### Screening crystals that contain hafnium for a target volume per atom

This search examines 12 crystals that contain hafnium for a volume per atom of 20.29 Å³, with a tolerance of 0.40 Å³. Each candidate is calculated individually with PET-OMat-S, using UPET 0.3.1. The candidates are listed below together with their mean atomic mass, which is known beforehand.

| candidate | structure | mean atomic mass (u) |
|---|---|---|
| Hf2TiWO8 | Pm | 59.72 |
| HfNbC2 | C2/c | 73.85 |
| ZrHf2C3 | P2/m | 80.71 |
| HfAg5Sn2 | Pmm2 | 119.41 |
| HfCdBi2 | R-3m | 177.22 |
| HfTiSi2Ge2 | F222 | 71.30 |
| HfVN2 | P-6 | 64.36 |
| HfGaAu | half-Heusler | 148.39 |
| Hf3W3CN5 | P3m1 | 97.42 |
| HfNbCrN3 | P3m1 | 60.90 |
| Zr2HfN3 | C2/m | 67.16 |
| Hf2VN3 | I4/mmm | 74.99 |

Earlier results for crystals that contain hafnium show that those with a higher mean atomic mass mostly have a larger volume per atom. This guides the choice of candidates.

1. Zr2HfN3 is calculated first. Its volume per atom is 11.98 Å³.
2. As the result falls short of the target, the next candidate should have a higher mean atomic mass. HfAg5Sn2, at 119.41 u, is chosen and yields 19.83 Å³.
3. The value is below the target. A higher mean atomic mass is therefore sought, and HfGaAu (148.39 u) is calculated next, giving 20.49 Å³.

Accordingly, this is the crystal sought, and the search is concluded.